# Locating the thickness of a film with (001) faces at which Fe (bcc) reached the desired work function

The search concerned Fe (bcc): at which thickness of a film with (001) faces would its work function be 4.028 eV, within 0.002 eV? It was carried out with PBEsol in VASP. No settings other than 4.3, 7.2, 10.1 and 12.9 Å could be used for the runs.

Starting at 7.2 Å, the calculation gave 3.988 eV. The value was too low. Since one run alone did not indicate the direction, a second one followed at 12.9 Å, giving 4.029 eV. This result met the target of 4.028 eV within the tolerance, which ended the search after two runs.